**A wanted band gap among crystals that contain rubidium**

Goal: a band gap of 2.33 eV, with a tolerance of 0.20 eV. Candidates: 11 crystals that contain rubidium. Method: AM05 in Quantum ESPRESSO, one crystal per run. These calculations used structures already relaxed with PBE. Each candidate comes with a known mean atomic mass, as follows:

| candidate | structure | mean atomic mass (u) |
|---|---|---|
| Rb2TiF6 | P-3m1 | 37 |
| Rb2PtC2 | P-3m1 | 78 |
| Rb2SnF6 | P-3m1 | 45 |
| RbCa4AsO3 | P-6m2 | 41 |
| Rb4SnO4 | P-1 | 58 |
| Rb2ZrF6 | P-3m1 | 42 |
| Rb2NaBiCl6 | P4/mmm | 62 |
| Rb4PdPtC4 | C2/m | 69 |
| Rb2PdC2 | P-3m1 | 60 |
| Rb2HfF6 | P-3m1 | 51 |
| RbLiSO4 | P6_3 | 27 |

For crystals that contain rubidium, a higher mean atomic mass has mostly come with a smaller band gap in earlier results, and the choice uses this.

Rb2ZrF6 comes first, with a band gap of 6.85 eV. Above target, so Rb4PdPtC4 is chosen for its higher mean atomic mass of 69 u. It yields 1.35 eV. A straight line through the last two results puts the target at a mean atomic mass of about 64 u. Closest among those left is Rb2NaBiCl6 (62 u), which gives 1.55 eV. Below target, so Rb4SnO4 is chosen for its lower mean atomic mass of 58 u. It yields 2.23 eV. With this result, the crystal sought is identified.